We determine the pressure at which ScAlO3 (R32) has a density of 4.075 g/cm³. The tolerance is 0.010 g/cm³. Calculations use PBEsol as implemented in VASP 6.6.1. Calculations are available only at 0, 2, 4 and 8 GPa.

Our first run uses 8 GPa and returns 4.102 g/cm³.

The result to date is too high. The next step follows from the fact that pressure raises the density. Setting 4 GPa gives 4.032 g/cm³.

Between 4 GPa and 8 GPa, two neighbouring settings, the result passes the target of 4.075 g/cm³. Both results lie outside the tolerance. With 4.102 g/cm³, 8 GPa is the closer of the two. The target would be reached at roughly 6.5 GPa on a straight line.